Candidates for a given minimum direct gap among crystals with the wurtzite structure

Among 16 crystals with the wurtzite structure, a crystal with a minimum direct gap of 2.5 eV, within 0.2 eV, is sought. Candidates are calculated one after the other with HSE06@PBE in GPAW 26.7.0. The structures used here had been relaxed beforehand with PBE. The mean atomic mass of each candidate is already known and is listed below.

\begin{tabular}{lr}
\hline
candidate & mean atomic mass (u) \\
\hline
CdSe & 96 \\
BP & 21 \\
AlAs & 51 \\
CdS & 72 \\
GaN & 42 \\
LiI & 67 \\
BeO & 13 \\
ZnS & 49 \\
BeSe & 44 \\
MgTe & 76 \\
AlP & 29 \\
MgS & 28 \\
BAs & 43 \\
SnC & 65 \\
AlN & 20 \\
SiC & 20 \\
\hline
\end{tabular}

For crystals with the wurtzite structure, it is known from earlier results that a higher mean atomic mass mostly goes with a smaller minimum direct gap. Candidates are chosen with this in mind.

A first calculation was made for MgS, giving 4.4 eV.

The last result lies above the target, which points to a crystal with a higher mean atomic mass. AlAs, at 51 u, produces 2.4 eV.

With this result, the crystal sought is identified, and the search is stopped.